### Adjusting the in-plane stress of Al2CuAg (R3m) by biaxial strain in the (11-20) plane

Calculations with PET-MAD-S 1.6 in UPET 0.3.1 are carried out at several settings of biaxial strain in the (11-20) plane in order to determine where the in-plane stress of Al2CuAg (R3m) reaches 1.6 GPa, within 0.3 GPa. Runs can be carried out at -2, -1, +1 and +2 % only.

The search begins at +2 %, where the result is 3.1 GPa. With the value too high, the relation that more stretching needs more tensile stress determines the side on which to continue. The run at −1 % returns −1.6 GPa. On a linear estimate from the last two runs, the target lies near +1.0 %. The closest setting available is +1 %, and the result there is 1.6 GPa. The deviation from 1.6 GPa is within the tolerance. The search is therefore complete after three runs.

The following table records every run described above, in the order of execution.

| strain (%) | in-plane stress (GPa) |
|---|---|
| 2 | 3.1 |
| −1 | −1.6 |
| 1 | 1.6 |